Crystals of space group Immm screened for a wanted formation energy

This section identifies which of 11 crystals of space group Immm has a formation energy of -0.6035 eV/atom, within 0.0600 eV/atom. We calculated candidates one by one with rev-vdW-DF2 in CP2K. The candidates and their volume per atom, taken from earlier calculations, are given below.

| candidate | volume per atom (Å³) |
|---|---|
| YGa2N3 | 11.59 |
| ZrHf4C5 | 12.54 |
| ZrHf4N5 | 11.63 |
| Hf2TaC3 | 11.87 |
| Cd3Se2S | 22.52 |
| ZrTi2N3 | 10.48 |
| VPt2 | 14.54 |
| Zn3Se2S | 18.42 |
| YSc2N3 | 12.51 |
| YAl2N3 | 10.79 |
| TaPd2 | 15.68 |

Among crystals of space group Immm, a larger volume per atom mostly goes with a higher formation energy, according to earlier results. This trend guided the search. The first calculation, for TaPd2, gives -0.4781 eV/atom. To lower the result, we chose VPt2, whose volume per atom is smaller (14.54 Å³). This gives -0.5688 eV/atom. This is the crystal that was sought.